At which share of P replaced by As does the density of GaP (zinc blende) reach 4.56 g/cm³, within 0.06 g/cm³? I answer this with LDA calculations in CP2K. For this exercise, runs are possible at 0, 25, 50, 75 and 100 % only.

I begin with 75 %, which yields 5.15 g/cm³. I am above the target and do not yet know in which direction to go. At 25 % I get 4.57 g/cm³. That is close enough to 4.56 g/cm³, and the search ends.